This memo reports a search for the biaxial strain in the (001) plane at which KTiCuN2 (P-4m2) has a maximum zone-centre phonon frequency without LO shift of 533 cm⁻¹, to within 1 cm⁻¹. All runs use PBEsol in VASP. Runs are available only at -0.5, 0, +0.5 and +1 %.

At +1 %, the starting point, the result is 529 cm⁻¹.

The first run used the setting at one end of the range, and its value came out too low. Only settings on one side remain, so +0.5 % is next. It gives 535 cm⁻¹. For the neighbouring settings +0.5 % and +1 %, the results sit on either side of 533 cm⁻¹, but neither lies within tolerance. The search closes here without a match. Nearest is +0.5 % at 535 cm⁻¹, and linear interpolation suggests about +0.67 %.